### A search of crystals with the rock-salt structure by minimum direct gap

I used PBE in FLEUR MaX-R8.1 to find which of 11 crystals with the rock-salt structure reaches a minimum direct gap of 4.278 eV. The tolerance was 0.100 eV, and each run covered one candidate. The crystal structures had been relaxed beforehand with PBEsol, a different method from the one used here.

The candidates and their known mean atomic mass:

| candidate | mean atomic mass (u) |
|---|---|
| SrSe | 83 |
| TlF | 112 |
| BaS | 85 |
| LiI | 67 |
| KI | 83 |
| LiF | 13 |
| LiBr | 43 |
| NaI | 75 |
| NaBr | 51 |
| BN | 12 |
| CaS | 36 |

Earlier results for crystals with the rock-salt structure show that those with a higher mean atomic mass mostly have a smaller minimum direct gap. I used that to choose among the candidates.

1. The first candidate is LiBr. Its minimum direct gap comes out as 5.161 eV.
2. That is too high. So the next candidate has a higher mean atomic mass: NaBr, at 51 u. It gives 4.227 eV.

So this is the crystal that meets 4.278 eV.